**The band gap of Ga4PN3 (P-43m) as a function of pressure, with a search for a target value**

The question is which pressure brings the band gap of Ga4PN3 (P-43m) to 0.73 eV within 0.01 eV. I calculate this with r2SCANh in VASP. I used structures that had been relaxed beforehand with PBE. I could only run the calculations at 0, 5, 10 and 15 GPa.

I start at 0 GPa, which gives 0.62 eV.

The first run uses the setting at one end of the range and gives a value that is too low. Only settings on one side remain, so 10 GPa comes next. It gives 0.71 eV.

Still short of the target, though on the right track, I continue to 15 GPa and obtain 0.73 eV.

That is close enough to the target of 0.73 eV, and the search ends here.

The table below lists all runs described above, in the order I made them.

```
pressure (GPa)  band gap (eV)
0                        0.62
10                       0.71
15                       0.73
```